**Search among crystals of space group R3 by band gap**

A band gap of 1.226 eV, within 0.100 eV, is the target for a search among 16 crystals of space group R3. Each candidate is calculated in turn with LDA in VASP 6.6.1. Structural relaxation had been carried out separately, with PBEsol, prior to these calculations. For every candidate, the mean atomic mass is available in advance, as listed here.

| candidate | mean atomic mass (u) |
|---|---|
| Zr3Nb3SnSb | 99.11 |
| AlGa3O6 | 33.21 |
| Hf3Ge3N8 | 61.82 |
| ZrTiCoNiO6 | 35.27 |
| Cd2GeSnO6 | 51.22 |
| Li4Ta3NbO12 | 42.78 |
| Si6GeC5 | 25.10 |
| Ge3Sn3N8 | 49.01 |
| LuGaO3 | 58.54 |
| AlGa2InO6 | 37.72 |
| TiRuBi2O6 | 66.29 |
| AlGa2InS6 | 47.36 |
| FeRuBi2O6 | 67.09 |
| AlGa2InSe6 | 75.51 |
| MgSc2HfO6 | 38.87 |
| Al4CoPt3 | 94.01 |

Among crystals of space group R3, a higher mean atomic mass has mostly gone with a smaller band gap in earlier results. The choice of candidate is guided by this.

A value of 3.348 eV is calculated for the first candidate, AlGa3O6. A higher mean atomic mass is sought because the last value is too high. The candidate Hf3Ge3N8 (61.82 u) is taken and gives 1.220 eV. This crystal is therefore the one sought, and the search ends after two runs.